Goal: among 12 crystals that contain oxygen, one with a minimum direct gap of 4.1 eV, within 0.1 eV. The minimum direct gap is calculated per candidate with LDA in ABINIT 10.8.3. All structures had been relaxed beforehand with HSE06. Each candidate's mean atomic mass is already available. The table lists it.

| candidate | structure | mean atomic mass (u) |
|---|---|---|
| Li6PBrO5 | F-43m | 17.9 |
| Ba2Al3GaO8 | P3 | 39.5 |
| SiO2 | C222_1 | 20.0 |
| Ba2TiSnO6 | Fm-3m | 53.7 |
| Sr2SiO4 | I4/mmm | 38.2 |
| CuScO2 | R-3m | 35.1 |
| MgSiO3 | Cmcm | 20.1 |
| SiO2 | I-42d | 20.0 |
| YAsO3 | R3m | 42.4 |
| Ta2O5 | C2/m | 63.1 |
| InAsO3 | R3m | 47.5 |
| SrTiO3 | R-3c | 36.7 |

Among crystals that contain oxygen, a higher mean atomic mass has mostly gone with a smaller minimum direct gap in earlier results. The search uses this to choose candidates. First we calculate SiO2 (C222_1): the minimum direct gap is 5.5 eV. This is too high, so the next candidate has a higher mean atomic mass: Sr2SiO4, with 38.2 u. It gives 4.5 eV. Drawing a straight line through the last two results gives a mean atomic mass of about 45.5 u for the target. Next, then, is InAsO3 (47.5 u), with 2.9 eV. The last two results, joined by a straight line, point to a mean atomic mass near 40.5 u. Running Ba2Al3GaO8, whose mean atomic mass of 39.5 u is the nearest among those left, gives 3.8 eV. The search ends without a match. Based on the results so far and the search rule, the wanted crystal should have a mean atomic mass between 38.2 u and 39.5 u, but none of the untried candidates falls in that range. The closest result came from Ba2Al3GaO8, with 3.8 eV.